### A numerical search through crystals of four elements for a wanted effective electron mass

The question is which of 11 crystals of four elements has an effective electron mass of 2.0 mₑ, within 0.1 mₑ. I calculate the effective electron mass for one candidate at a time with vdW-DF-cx in SIESTA 5.4.2. I took the crystal structures from a previous relaxation with PBEsol.

From earlier calculations I already have the minimum direct gap for every candidate:

| candidate | minimum direct gap (eV) |
|---|---|
| Ba2SrSn3O9 (P4/mmm) | 1.328 |
| Si2SnPbO8 (Pm) | 0.657 |
| LaScSi2O7 (C2) | 4.926 |
| LaLuSi2O7 (C2) | 4.725 |
| Ba2SrTi3O9 (Pm) | 2.427 |
| Cs2GePbI6 (Fm-3m) | 0.722 |
| Zn2GeSnO6 (R3) | 1.428 |
| BaHf2PbO6 (Pmm2) | 3.677 |
| AlIn3Cu4O8 (C2/m) | 0.745 |
| Si2GeSnO8 (Pm) | 2.107 |
| ScIn2Cu3O6 (C2/m) | 1.249 |

Among crystals of four elements, a larger minimum direct gap has mostly gone with a larger effective electron mass in earlier results. I let this guide my choice. I start with BaHf2PbO6. Its effective electron mass comes out as 0.9 mₑ. The last value is too low. I continue with LaScSi2O7, whose minimum direct gap of 4.926 eV is larger, and get 2.1 mₑ. That matches the target of 2.0 mₑ within the tolerance, and I stop after two runs.